Which of 11 crystals that contain barium has an elastic constant C13 of 79 GPa, within 3 GPa? The elastic constant C13 is calculated for one candidate at a time, with MACE-MPA-0 in MACE. From earlier calculations, we already have the formation energy for each candidate:

| candidate | formation energy (eV/atom) |
|---|---|
| BaSrO4 (I422) | −1.86 |
| Ba3Au2O6 (I4/mmm) | −1.57 |
| Ba4AlGa3Si4H4 (P3m1) | −0.46 |
| BaLi2O2 (I4_1/amd) | −2.01 |
| Ba3In2O6 (I4/mmm) | −2.27 |
| Ba2ZnHgO4 (P4/mmm) | −1.87 |
| Ba2LuTaO6 (P4/mmm) | −3.27 |
| Ba2ZrHfN4 (P4mm) | −1.36 |
| BaSr2Ge3O9 (P4/mmm) | −2.30 |
| BaSr2Hf3O9 (P-3m1) | −3.52 |
| BaMg2Bi2 (P-3m1) | −0.61 |

Among crystals that contain barium, a higher formation energy mostly goes with a lower elastic constant C13. Earlier results show this. We use it to pick the next candidate.

The search begins with Ba3In2O6. It gives 49 GPa.

That is too low. So a crystal with a lower formation energy comes next: Ba2LuTaO6, whose formation energy is −3.27 eV/atom. It gives 69 GPa.

Below target, so the search turns to a lower formation energy. BaSr2Hf3O9 has −3.52 eV/atom and gives 104 GPa.

Summary of the search: three runs in total, and no crystal found. Judging by the results and the guiding rule, the wanted formation energy lies between −3.52 eV/atom and −3.27 eV/atom. No untried candidate has a value in this interval. Nearest was Ba2LuTaO6, with 69 GPa.